KInTe2 (I4/mcm): setting the volume per atom by biaxial strain in the (110) plane

The question is which biaxial strain in the (110) plane brings the volume per atom of KInTe2 (I4/mcm) to 36.9 Å³, within 0.1 Å³. Calculations with PBE in CP2K 2026.2 answer it. The set of possible settings is limited to 0, +1.5, +3 and +4.5 %.

The first run, at 0 %, gives 36.1 Å³.

So far the result is too low. Since stretching a crystal usually gives it more volume, the next setting is +1.5 %. It gave 36.9 Å³.

This is close enough to 36.9 Å³. The search is complete.